# Selecting from crystals of two elements by isotopically pure lattice thermal conductivity at 300 K

For 8 crystals of two elements, the question is which one has an isotopically pure lattice thermal conductivity at 300 K of 18.7 W/(m K), give or take 0.5 W/(m K). The isotopically pure lattice thermal conductivity at 300 K of each candidate is calculated in turn with PET-OMat-S in UPET 0.3.1. Earlier calculations give the Debye temperature for every candidate, as listed here.

| candidate | structure | elastic Debye temperature (K) |
|---|---|---|
| ZnSe | zinc blende | 270.4 |
| SiC | wurtzite | 1145.7 |
| CdSe | zinc blende | 184.5 |
| BaTe | rock salt | 168.1 |
| InSb | wurtzite | 189.4 |
| CdS | zinc blende | 225.4 |
| CdTe | zinc blende | 153.4 |
| HfO2 | Pca2_1 | 480.6 |

Guided by earlier results for crystals of two elements, the search assumes that a higher Debye temperature mostly means a higher isotopically pure lattice thermal conductivity at 300 K. For BaTe, the first candidate, the result is 6.4 W/(m K). With the result too low, InSb follows, having a higher Debye temperature of 189.4 K. It gives 9.9 W/(m K). Too low. The search turns to CdS, whose Debye temperature of 225.4 K is higher, and finds 18.4 W/(m K). This crystal is the one that was looked for, found after three runs.